The biaxial strain in the (0001) plane that gives WMoSe4 (P-6m2) a chosen strain normal to the plane

The target is a strain normal to the plane of 0.36 % for WMoSe4 (P-6m2), within 0.08 %. The setting to vary is biaxial strain in the (0001) plane. Each run uses LDA in GPAW. The settings at which a calculation may be performed are restricted to -1.6, -0.8, +0.8 and +1.6 %.

The search begins at -1.6 %. There the value is 0.78 %.

So far the result was too high. It is known that a crystal that is stretched in a plane usually gets thinner across it. That pointed to -0.8 % as the next setting. The run gave 0.39 %. This result is within the tolerance. In total the search used two runs.